The aim is to find the pressure at which InCuBr4 (C2/m) has a volume per atom of 25.0 Å³ to within 0.1 Å³, using SevenNet-l3i5+D3(BJ) in SevenNet. The settings open to us are limited to 0, 0.5, 1, 1.5 and 2 GPa.

At 0 GPa the result is 26.8 Å³.

At this stage the value is too high. Given that pressure lowers the volume per atom, the next setting is 1 GPa, at 25.5 Å³.

Linearly, the target should lie near 1.38 GPa. The closest setting available is 1.5 GPa, and it gives 25.1 Å³.

This is close enough to 25.0 Å³, and the search ends after three runs.